The aim is to find the strain along [001] under uniaxial stress at which the volume per atom of Cs2InBiBrCl5 (I4mm) equals 39.15 Å³ to within 0.03 Å³. I use PET-OMat-S calculations carried out with UPET. Calculations were feasible at -2.25, -1.5, -0.75 and 0 % and at no other setting.

At 0 %, the first calculation yields 39.37 Å³. At this point my result was too high. It is known that stretching a crystal usually gives it more volume, so the next setting I chose was −1.5 %, and it yielded 38.94 Å³. A linear estimate from the last two points gives about −0.77 %. I therefore run at −0.75 %, the nearest available setting, and get 39.16 Å³. This is close enough to 39.15 Å³ to meet the tolerance, and I stopped there.